For Rb2CaHfSe4 (C2/m), the strain along [100] under uniaxial stress is sought at which the volume per atom comes to 29.316 Å³ (within 0.030 Å³). Calculations with PET-MAD-S 1.6 in UPET were used for this. Apart from 0, +1.2, +2.4 and +3.6 %, no settings are accessible to the runs.

The initial run was done at 0 % and yields 29.151 Å³. The value so far is too low. Since stretching a crystal usually gives it more volume, the next run uses +2.4 %, which gives 29.508 Å³.

From a straight line through the two most recent results, the target should be met near +1.1 %. The run was made at +1.2 %, the nearest possible setting, giving 29.326 Å³. With this, the tolerance is satisfied and the search was stopped.